This search runs through 11 crystals of space group P2_1/c, one calculation at a time, until one has a minimum direct gap of 2.88 eV, within 0.20 eV. All calculations use PBE0 in VASP 6.6.1. These calculations start from structures that had already been relaxed, using PBE rather than the method applied here.

The mean atomic mass needs no new calculation, since it is known for every candidate. Here it is.

```json
[
  {"candidate": "HfO2", "mean atomic mass (u)": 70.2},
  {"candidate": "ZnGeN2", "mean atomic mass (u)": 41.5},
  {"candidate": "BaGa2As2", "mean atomic mass (u)": 85.3},
  {"candidate": "SiGeO4", "mean atomic mass (u)": 27.5},
  {"candidate": "La2ScInO6", "mean atomic mass (u)": 53.4},
  {"candidate": "HfSiO4", "mean atomic mass (u)": 45.1},
  {"candidate": "GeSnN2", "mean atomic mass (u)": 54.8},
  {"candidate": "Mg3As2O8", "mean atomic mass (u)": 27.0},
  {"candidate": "Mg3N2O8", "mean atomic mass (u)": 17.6},
  {"candidate": "Mg3P2O8", "mean atomic mass (u)": 20.2},
  {"candidate": "AgP2", "mean atomic mass (u)": 56.6}
]
```

Earlier results for crystals of space group P2_1/c show that those with a higher mean atomic mass mostly have a smaller minimum direct gap. This trend guides the choice among the candidates.

1. We start with AgP2. Its minimum direct gap is 2.04 eV.
2. To bring the value up toward the target, we take HfSiO4, with a lower mean atomic mass of 45.1 u. Its result is 5.48 eV.
3. Joining the last two results with a straight line points to a mean atomic mass near 53.8 u. The closest remaining candidate is La2ScInO6, at 53.4 u, which yields 5.75 eV.
4. The result for La2ScInO6 moved away from the target, against the rule of thumb, so the mean atomic mass is not all that counts. The search goes on. To bring the value down toward the target, we take GeSnN2, with a higher mean atomic mass of 54.8 u. Its result is 2.97 eV.

The target of 2.88 eV has now been reached closely enough, and this crystal ends the search after four runs.